Reaching a set lattice parameter b in Al2GaBN4 (Pm) by adjusting the pressure

Which pressure brings the lattice parameter b of Al2GaBN4 (Pm) to 2.9760 Å, give or take 0.0060 Å? The answer comes from PET-OMat-S calculations in UPET 0.3.1. The data set covers 0, 3, 6 and 12 GPa and no intermediate settings.

First, at 3 GPa: 3.0051 Å.

The value so far is too high. Since pressure usually shortens the lattice parameters, the next run uses 12 GPa, which gives 2.9608 Å.

Results at 3 GPa and 12 GPa lie on either side of the target, so 6 GPa, lying between them, is next. It gives 2.9893 Å.

Although the target of 2.9760 Å lies between the results for 6 GPa and 12 GPa, no available setting reaches it within the tolerance. These two settings are neighbours. The closest result belongs to 6 GPa, at 2.9893 Å, and interpolating linearly gives about 8.8 GPa for the target.